Matching a required mean nearest-neighbour distance within a set of crystals that contain lead

For 10 crystals that contain lead, the aim is to find one with a mean nearest-neighbour distance of 2.056 Å (tolerance 0.040 Å). The mean nearest-neighbour distance was obtained one candidate at a time, using rev-vdW-DF2 in CP2K.

The known values of mean atomic mass for all candidates are given in the following table.

| candidate | mean atomic mass (u) |
|---|---|
| ZrTiPb2O6 (P4mm) | 65 |
| SnPbSe2 (P4/mmm) | 121 |
| SrPbBr4 (P4/nmm) | 102 |
| PbSe (rock salt) | 143 |
| PbSb2Te4 (R-3m) | 137 |
| HfSnPb2O6 (P4mm) | 81 |
| Cd5PbSe3S3 (P3m1) | 92 |
| CdPbS2 (P-4m2) | 96 |
| Hf3PbO8 (Immm) | 73 |
| SrPbPI (Pmm2) | 113 |

Since earlier results for crystals that contain lead show that a larger mean nearest-neighbour distance is mostly found together with a higher mean atomic mass, the candidates were chosen accordingly. PbSb2Te4 was calculated first and gives 3.150 Å. Too high a value is obtained, so the search moves to a lower mean atomic mass. Hf3PbO8, at 73 u, gives 2.083 Å. This is therefore the crystal that was being looked for, with the target of 2.056 Å met within tolerance.